To find the biaxial strain in the (001) plane at which NbPb2SbO6 (Amm2) has a band gap of 1.47 eV (within 0.05 eV), calculations were run with HSE06@PBE using GPAW. Structural relaxation was done beforehand with PBEsol, and the values here were calculated on those structures. Calculations exist at -1.2, 0, +1.2 and +2.4 %. Settings in between were not run.

The first setting tried is +1.2 %, and the result is 1.18 eV. Too low so far. A second point is needed to find the direction, and the run at 0 % gives 0.85 eV. A linear estimate from the last two runs gives about +2.3 %. The next run is therefore at +2.4 %, the nearest available setting, and the result is 1.44 eV. That lies close enough to the target of 1.47 eV, so no further runs are needed.